Among 10 films that contain nitrogen, a crystal with a minimum direct gap of 0.4 eV, within 0.1 eV, was sought by calculating the minimum direct gap of one candidate after another with r2SCAN in the unnamed plane-wave code.

The mean nearest-neighbour distance of each candidate is known from earlier calculations and is listed in the following table.

| candidate | crystal structure | film | mean nearest-neighbour distance (Å) |
|---|---|---|---|
| MgZn2N2(11-20) | P-3m1 | 9.9 Å | 1.9324 |
| CdGeN2(010) | Pna2_1 | 6.9 Å | 1.9024 |
| YScInN3(11-20) | P3m1 | 5.0 Å | 2.1420 |
| Sn3N4(0001) | P6_3/m | 6.9 Å | 1.9932 |
| Sc4AlN5(010) | Immm | 6.6 Å | 2.1547 |
| Zn2GaNO2(100) | Cmc2_1 | 4.8 Å | 1.8973 |
| YSc4N5(100) | C2/m | 14.1 Å | 2.1496 |
| ScN(001) | rock salt | 20.3 Å | 2.2198 |
| Al2PN(11-20) | P3m1 | 8.7 Å | 1.9727 |
| CsCN(010) | Amm2 | 17.2 Å | 1.8691 |

For films that contain nitrogen, earlier calculations indicate that the minimum direct gap is mostly smaller where the mean nearest-neighbour distance is larger. The search made use of this. For Zn2GaNO2(100), the first crystal calculated, the minimum direct gap is 2.0 eV. Since the value exceeds the target, the next candidate is Sn3N4(0001), whose mean nearest-neighbour distance is larger at 1.9932 Å. Its result is 0.6 eV. As the value is above the target, YScInN3(11-20) is chosen next for its larger mean nearest-neighbour distance of 2.1420 Å, and it gives 0.7 eV. The result for YScInN3(11-20) moved away from the target, contrary to the rule of thumb, which shows that the mean nearest-neighbour distance is not the only factor. As the value is above the target, Sc4AlN5(010) is chosen next for its larger mean nearest-neighbour distance of 2.1547 Å, and it gives 0.9 eV. For Sc4AlN5(010), the value went in the opposite direction to that expected, so the mean nearest-neighbour distance alone does not determine the outcome. As the value is above the target, ScN(001) is chosen next for its larger mean nearest-neighbour distance of 2.2198 Å, and it gives 0.3 eV. The calculation for ScN(001) yields 0.3 eV, in agreement with the target of 0.4 eV.